SiO2 (C222_1): which biaxial strain in the (100) plane gives a density of 2.39 g/cm³, to within 0.01 g/cm³? Calculations with r2SCAN in VASP 6.6.1 should answer this. Possible settings for the runs: -4.5, -3, -1.5 and 0 % only.

At -4.5 % the result is 2.48 g/cm³. As the value is too high and stretching a crystal usually lowers its density, the search moves to -1.5 %. This gives 2.31 g/cm³. The last two runs, joined by a straight line, meet the target at roughly -2.9 %. Using -3 %, the nearest available, gives 2.39 g/cm³. Inside the tolerance, so search finished. Total: three runs.